Search across 9 crystals of the NiAs type. Target lattice parameter a: 2.79 Å ± 0.05 Å. Each candidate is run with CHGNet 0.3.0 in the chgnet package.

Mean atomic mass is already known for all candidates:

| candidate | mean atomic mass (u) |
|---|---|
| FeTe | 91.72 |
| FeS | 43.95 |
| FeSe | 67.41 |
| CoSn | 88.82 |
| VN | 32.47 |
| FeSi | 41.97 |
| AlAs | 50.95 |
| ZrTe | 109.41 |
| HfN | 96.25 |

The choice follows a trend seen before in crystals of the NiAs type. A higher mean atomic mass there mostly means a larger lattice parameter a.

1. AlAs is run first and gives 3.76 Å.
2. Result too high. Next candidate VN, mean atomic mass 32.47 u, lower than before. Result 2.79 Å.

That matches the target of 2.79 Å, so this crystal is the answer. Search closed after two runs.